# Adjustment of share of N replaced by P to obtain a given mean nearest-neighbour distance in NaNO2 (Imm2)

This section determines the share of N replaced by P at which the mean nearest-neighbour distance of NaNO2 (Imm2) reaches 1.69 Å, within 0.01 Å. The question is answered by calculations with PBEsol in GPAW 26.7.0. The set of permitted settings comprises 0, 33.3, 66.7 and 100 % and nothing beyond these.

The starting point is 0 %, which gives 1.56 Å. At the limit of the range the value obtained was lower than required. The search therefore moves inward to 66.7 %, for which the calculation gives 1.69 Å. With this result the target of 1.69 Å is met within the tolerance, and the search is complete.